To find a crystal with an effective hole mass of 1.76 mₑ, within 0.07 mₑ, candidates from a set of 14 crystals that contain tin are calculated one by one. The calculations use PBEsol in VASP.

Previous calculations provide the band gap of each candidate. They are summarised in the table below.

```
candidate,structure,band gap (eV)
Ge3SnSe8,C2,1.24
CaSnS2,R-3m,1.11
HfSn3O8,P2,2.23
CaTa2SnO7,Imma,1.01
TaCoSn,half-Heusler,1.05
Si3SnO8,Pmmm,3.04
HfGe4SnO8,P2/m,1.45
Zr2GeSnO8,I-42m,2.48
Al3InSn2O8,Cm,1.23
Si3Ge5Sn2,C2,0.43
Si2SnS3O3,P1,1.89
ZrHfSnPb3O9,Pm,2.70
Si8GeSnC10,Pm,0.93
HfGeSn2O8,I-4m2,0.68
```

For crystals that contain tin, the band gap and the effective hole mass have mostly risen together in earlier results. Those with a larger band gap tend to have a larger effective hole mass, and this guides the choice.

First, HfSn3O8 is calculated. Its effective hole mass is 2.42 mₑ. The last result is too high, so a crystal with a smaller band gap is next: HfGe4SnO8, whose band gap is 1.45 eV. It gives 1.23 mₑ. A linear estimate from the last two results places the target near a band gap of 1.80 eV. The closest remaining candidate is Si2SnS3O3, at 1.89 eV. It gives 1.88 mₑ. The search ends here without a match. Judging by the results so far and by the rule that guided the search, the wanted crystal should have a band gap between 1.45 eV and 1.89 eV, but none of the untried candidates lies in that range. The closest result was that of Si2SnS3O3, at 1.88 mₑ.